### The biaxial strain in the (010) plane at which SrTiO3 (Amm2) reaches a target volume per atom

We look for the biaxial strain in the (010) plane at which the volume per atom of SrTiO3 (Amm2) reaches 12.610 Å³ within 0.040 Å³, and answer this with PBE calculations in VASP 6.6.1. The available settings are -2, -1, 0, +1 and +2 %, and no others.

Our first run uses +2 % and returns 12.714 Å³.

So far the result is too high, and stretching a crystal usually gives it more volume. The search therefore continues with +1 % and obtains 12.517 Å³. The target of 12.610 Å³ lies between the results for +1 % and +2 %, two neighbouring settings, but neither result falls within the tolerance. The closer of the two is +1 %, with 12.517 Å³. A straight line between both results reaches the target at about +1.5 %.